Target: a minimum direct gap of 0.871 eV ± 0.090 eV. Candidates: 8 crystals of space group Amm2 that contain germanium. Method: r2SCAN, the unnamed code, one candidate per run.

Earlier calculations give the following values of volume per atom for the candidates.

<table>
<tr><th>candidate</th><th>volume per atom (Å³)</th></tr>
<tr><td>MgZnGe4O10</td><td>10.620</td></tr>
<tr><td>GeP2H5CI3</td><td>25.808</td></tr>
<tr><td>ZrGePb2O6</td><td>13.757</td></tr>
<tr><td>Zr2HfGeO8</td><td>11.011</td></tr>
<tr><td>Si7Ge</td><td>20.443</td></tr>
<tr><td>SiGe</td><td>21.363</td></tr>
<tr><td>Si5Ge</td><td>20.537</td></tr>
<tr><td>GePN3</td><td>11.758</td></tr>
</table>

For crystals of space group Amm2 that contain germanium, previous results show that the minimum direct gap is mostly smaller where the volume per atom is larger. The next candidate is chosen with this in mind.

1. First to be calculated is MgZnGe4O10, with 2.858 eV.
2. Too high. Moving to a larger volume per atom, the search takes SiGe, whose volume per atom is 21.363 Å³, and obtains 0.816 eV.

That identifies the crystal in question, and the search stops here.